We want to find the uniaxial strain along z at which ZrSi2 (Cmcm) has a volume per atom of 16.45 Å³, allowing 0.03 Å³ either way. Each run is a calculation with PBE in the unnamed code. Runs are available at -2.57, -2.15, 0 and +5.05 % and at no other settings.

We start at +5.05 % and get 17.65 Å³. It helps to recall that stretching a crystal usually gives it more volume. With the value too high, this points us toward 0 %, which gives 16.80 Å³.

A straight line through the last two runs reaches the target at about -2.08 %. The nearest available setting is -2.15 %, which gives 16.44 Å³. This is within the tolerance of the target, so the search ends here after three runs.